In this example we search 13 crystals that contain cadmium for one with an effective electron mass of 0.14 mₑ, within 0.01 mₑ. Each candidate's effective electron mass is calculated in turn with WC in GPAW. Here is the minimum direct gap of each candidate, as found in earlier calculations.

```
candidate          minimum direct gap (eV)
CdCl2 (rutile)                       2.460
CdPbSe2 (P-4m2)                      1.012
CdZnS2 (P6_3mc)                      1.254
Cd2HgF6 (P-3m1)                      1.945
CdS (wurtzite)                       1.057
Al2CdS4 (spinel)                     2.510
MgZnCdTe3 (P3m1)                     0.952
BeCd2HgTe4 (Pmm2)                    0.614
MgZnCdSe3 (P3m1)                     0.949
BeCd2HgS4 (Pmm2)                     0.882
Zn3CdSe2S2 (P3m1)                    0.697
Zn3CdSe3S (R3m)                      1.070
MgCd2Te3 (P3m1)                      1.040
```

Among crystals that contain cadmium, a larger minimum direct gap has mostly gone with a larger effective electron mass in earlier results, and this helps us decide what to try next. We begin with CdPbSe2, which gives an effective electron mass of 0.29 mₑ. The result is above the target, so the next candidate should have a smaller minimum direct gap. We choose BeCd2HgTe4, with 0.614 eV, and get 0.07 mₑ. A linear estimate from the last two results suggests a minimum direct gap of about 0.741 eV. Among those left, Zn3CdSe2S2 is nearest at 0.697 eV. Its result is 0.11 mₑ. The result is below the target, so the next candidate should have a larger minimum direct gap. We choose BeCd2HgS4, with 0.882 eV, and get 0.14 mₑ. That falls within the tolerance, so the search among the crystals is complete.